At what pressure does TiWS4 (Imma) reach a lattice parameter c of 9.0875 Å, within 0.0200 Å? I addressed this with a series of PET-MAD-S 1.6 calculations in UPET. Calculations can be carried out only at the following settings: 0, 5, 10, 15 and 20 GPa.

My first run used 0 GPa and gave a value of 9.6459 Å. It is known that pressure usually shortens the lattice parameters. As my value so far was too high, I moved to 5 GPa, where the calculation gave 9.4170 Å. From a linear estimate through the last two points, the target should lie at roughly 12.2 GPa. I chose 10 GPa as the nearest available setting, which gave 9.2592 Å.

A linear estimate from the last two runs places the target near 15.4 GPa. I therefore ran at 15 GPa, the closest setting available, and obtained 9.1418 Å. The value moved toward the target without reaching it. I therefore continued to 20 GPa and obtained 9.0476 Å. No available setting reached the target. The neighbouring settings 15 GPa and 20 GPa gave results on either side of 9.0875 Å, but neither fell within the tolerance. The closer of the two was 20 GPa, with 9.0476 Å, and a linear interpolation between them places the target at about 17.9 GPa.